Matching a wanted maximum zone-centre phonon frequency without LO shift within crystals that contain molybdenum

The question is which of 12 crystals that contain molybdenum has a maximum zone-centre phonon frequency without LO shift of 404.4 cm⁻¹, within 30.0 cm⁻¹. I calculated the maximum zone-centre phonon frequency without LO shift one candidate at a time with SevenNet-l3i5 in SevenNet.

Earlier calculations give the volume per atom of each candidate, listed in the table below.

| candidate | volume per atom (Å³) |
|---|---|
| Ta3Mo2 (Fmmm) | 17.281 |
| WMoO6 (P2_1) | 14.492 |
| NbMo3CN3 (P3m1) | 10.562 |
| CuAg2Mo2 (I4mm) | 15.439 |
| HfMo2CN2 (I4/mmm) | 11.076 |
| NbMoSe4 (Cmmm) | 23.046 |
| W2Mo5 (C2/m) | 16.012 |
| Ta3Mo3Si2C4 (P-3m1) | 12.660 |
| Nb2AlCo7Mo3 (R3m) | 12.942 |
| Al3Mo (I4/mmm) | 15.236 |
| Co2NiMoSi8 (R3m) | 13.535 |
| Ti2WMoSi4 (Pmm2) | 14.919 |

Earlier results for crystals that contain molybdenum suggest that the maximum zone-centre phonon frequency without LO shift is mostly lower when the volume per atom is larger. That guided my choice.

The first run, on WMoO6, gives 945.7 cm⁻¹.

Since the value is too high, the next choice is NbMoSe4, whose volume per atom is larger at 23.046 Å³. The result is 260.4 cm⁻¹.

That is too low. The next candidate has a smaller volume per atom. It is Ta3Mo2, at 17.281 Å³, and it gives 224.3 cm⁻¹.

That result for Ta3Mo2 goes against the trend, so the volume per atom alone doesn't decide it. I continued from this point. To bring the value up, Ti2WMoSi4 is chosen for its smaller volume per atom (14.919 Å³). Result: 399.6 cm⁻¹.

Ti2WMoSi4 meets the target with 399.6 cm⁻¹, after four runs.